The question was which of 11 crystals that contain tungsten had an elastic constant C44 of 114.11 GPa, within 4.00 GPa. We calculated the elastic constant C44 one candidate at a time, with PET-MAD-S 1.6 in UPET. The table shows the volume per atom of the candidates, as found in earlier calculations.

| candidate | structure | volume per atom (Å³) |
|---|---|---|
| TiWPC | P-6m2 | 12.41 |
| WMoO6 | P4/nmm | 14.08 |
| NbWC | P4/nmm | 13.07 |
| Sr2WMoO8 | I-4 | 14.62 |
| TaAl6W | P4/mmm | 15.21 |
| W4MoN5 | P-6m2 | 10.12 |
| TaWMo2N4 | P3m1 | 12.18 |
| Na2WS4 | spinel | 24.16 |
| BaW2PbO8 | I-4 | 15.88 |
| CaWS4 | I4_1/a | 24.07 |
| Ru3WN4 | P-3m1 | 10.22 |

Earlier results for crystals that contain tungsten showed a pattern. Those with a larger volume per atom mostly had a lower elastic constant C44. This guided the choice. A first calculation on TaAl6W gave an elastic constant C44 of 96.00 GPa. The value fell short, so we moved to a smaller volume per atom. NbWC, at 13.07 Å³, gave 114.07 GPa. This crystal met the target of 114.11 GPa. The search ended.